Question: at which biaxial strain in the (100) plane does the maximum zone-centre phonon frequency without LO shift of ZrGeO4 (I4_1/a) reach 807.2 cm⁻¹, within 1.0 cm⁻¹? We answer this with HSE06 calculations in the unnamed plane-wave code. The list of possible settings is fixed: -1.6, -0.8, 0, +0.8 and +1.6 %. Runs at other settings are not possible.

At -0.8 %, the first calculation gives 815.4 cm⁻¹. The result lies above the target. A second run at 0 % should show the direction. It gives 807.4 cm⁻¹. That is within the tolerance of the target. The search ends here.